For MoSe2 (P6_3/mmc), the question is which strain along [1-100] under uniaxial stress gives a density of 7.034 g/cm³, with a tolerance of 0.007 g/cm³. The runs use PBE+D3(BJ) in VASP. Calculations are available only at 0, +1, +2 and +3 %.

A first run at +1 % yields 7.076 g/cm³.

So far the value is too high. It is known that stretching a crystal usually lowers its density, and this points to +3 % as the next setting. The calculation there gives 6.988 g/cm³.

By a linear estimate from the last two runs, the target lies at about +2.0 %. The closest setting that can be used is +2 %, and it gives 7.032 g/cm³.

This meets the target of 7.034 g/cm³ within the tolerance, which ends the search.